The question addressed here is at which biaxial strain in the (001) plane the maximum zone-centre phonon frequency without LO shift of ZrHf3O8 (Amm2) comes to 646.21 cm⁻¹ within 2.00 cm⁻¹. Calculations with r2SCAN in the unnamed code provide the answer. Runs can be carried out at 0, +1, +2 and +3 %, and at no other setting.

The search begins at 0 %, where the result is 693.41 cm⁻¹.

The value from the first run, made at the end of the available range, is too high. The search accordingly moves to the settings that remain on one side, beginning with +2 %, which gives 661.93 cm⁻¹.

By a linear estimate through the last two points, the target lies at about +3.0 %. The next run therefore uses +3 % and gives 647.01 cm⁻¹.

This satisfies the tolerance, which concludes the search.